Here we look for the biaxial strain in the (001) plane at which the minimum direct gap of Mg2P2O7 (C2/m) equals 5.659 eV, within 0.010 eV, based on PBE+D3(BJ) calculations in CP2K. The structures used here come from an earlier relaxation with PBEsol. Runs are available only at the following settings: -1.6, -0.8, 0, +0.8 and +1.6 %.

Starting at -0.8 %, the calculation gives 5.765 eV.

That is too high. One run does not show which way to go, so a second run follows at +0.8 %. It gives 5.657 eV.

That falls within the tolerance, which completes the search in two runs.

By interpolation between the runs, 5.659 eV exactly corresponds to about +0.770 %.